Finding the biaxial strain in the (0001) plane that sets the volume per atom of ScInN2 (P3m1)

This search finds the biaxial strain in the (0001) plane for which the volume per atom of ScInN2 (P3m1) equals 14.63 Å³ within 0.02 Å³. Calculations: revPBE+D3(BJ)-ATM, the unnamed code. We can only run the calculations at -3, -2, -1 and 0 %.

The first run, at 0 %, gives 14.89 Å³.

So far the result is too high. We know that stretching a crystal usually gives it more volume. This points to -2 %, which gives 14.64 Å³.

So -2 % is the answer, with 14.64 Å³. That took two runs.